## Selecting from crystals that contain platinum a crystal of given maximum instantaneous d-shell moment

Among 12 crystals that contain platinum, we look for one whose maximum instantaneous d-shell moment comes to 0.990 μB within 0.040 μB, calculating the maximum instantaneous d-shell moment with PBEsol+DMFT in w2dynamics for one candidate after another. All structures had first been relaxed with r2SCAN, and the present calculations were carried out on these relaxed structures. The calculations assume a paramagnet at 600 K. The table below gives the maximum lasting d-shell moment of every candidate, taken from earlier calculations.

| candidate | structure | max. lasting moment of a d shell (μB) |
|---|---|---|
| PtRh | P4/nmm | 0.2 |
| TiCu4Pt | F-43m | 0.1 |
| Ni2PtSi4 | R-3m | 0.0 |
| PdPt3Te3Se5 | R3 | 0.0 |
| Al3PtRu2 | Cmmm | 0.0 |
| Pt2Rh | I4/mmm | 0.3 |
| PtMo3 | Pm-3n | 0.1 |
| Zn2PdPtO4 | R-3m | 0.1 |
| Pt3Rh | Cmmm | 0.3 |
| CrPd3Pt | Cm | 4.0 |
| Co2NiPt5 | I4/mmm | 1.6 |
| NbCo2Pt | Heusler | 0.7 |

Earlier results for crystals that contain platinum show that those with a larger maximum lasting d-shell moment mostly have a larger maximum instantaneous d-shell moment as well, and this guides the choice among the candidates.

Taking NbCo2Pt as the first candidate, we obtain a maximum instantaneous d-shell moment of 1.753 μB. This is too high, so a crystal with a smaller maximum lasting d-shell moment comes next: Ni2PtSi4, whose maximum lasting d-shell moment is 0.0 μB. It gives 0.970 μB. With this value inside the tolerance, the crystal in question has been found.